At what thickness of a film with (110) faces does the electron affinity of Mg4ZnO5 (I4/m) equal 2.39 eV to within 0.03 eV? This is determined by PBEsol calculations in VASP. Runs can be performed at 4.7, 9.4, 14.2 and 18.9 Å, and at no other setting.

The search begins at 4.7 Å, where the value obtained is 2.78 eV.

With 14.2 Å, the next run gives 2.29 eV. This setting was chosen because the first run, made at the outermost available setting, gave a value above the target, which leaves settings on one side only.

The results at 4.7 Å and 14.2 Å lie on either side of the target. A run at 9.4 Å, between them, gives 2.39 eV.

The result lies within the tolerance, so the search ends here.